Among 13 crystals that contain barium, we want one whose bulk modulus comes to 65.5 GPa, within 5.0 GPa. Calculations run one candidate at a time with PBE in VASP.

From earlier calculations, the mean nearest-neighbour distance is already known for every candidate:

```
candidate   structure  mean nearest-neighbour distance (Å)
BaSr3S4         Pm-3m                               3.0886
BaMg2Bi2        P-3m1                               3.1053
BaZn4Si3       P4/mmm                               2.6517
Ba2Sn3PbO9     P4/mmm                               2.2482
BaCeO2F2          R3m                               2.3558
BaMg2Sb2        P-3m1                               3.0455
Ba2CaWO6         I4/m                               2.1542
Ba2CaMoO6        I4/m                               2.1473
CsBa2AsBr2      P-6m2                               3.4545
BaIn2SbP       P6_3mc                               2.9072
BaHfAl2O6      P4/mmm                               2.0083
Ba2ZrTiO6      P4/mmm                               2.2007
BaCdO2         P4/mmm                               2.6197
```

In earlier results for crystals that contain barium, the ones whose mean nearest-neighbour distance is larger mostly have a bulk modulus that is lower, so the mean nearest-neighbour distance is a useful guide here.

Our first calculation is for CsBa2AsBr2 and gives 19.5 GPa. Below the target. BaMg2Sb2 has a smaller mean nearest-neighbour distance, 3.0455 Å, and gives 36.3 GPa. Drawing a straight line through the last two points, the target should sit at a mean nearest-neighbour distance near 2.3346 Å. The closest remaining candidate is BaCeO2F2 at 2.3558 Å, which gives 89.3 GPa. From a straight line through the last two results, the target lies at a mean nearest-neighbour distance of about 2.6655 Å. The best match left is BaZn4Si3, with 2.6517 Å, and it gives 64.6 GPa. That matches the target of 65.5 GPa, and the search ends after four runs.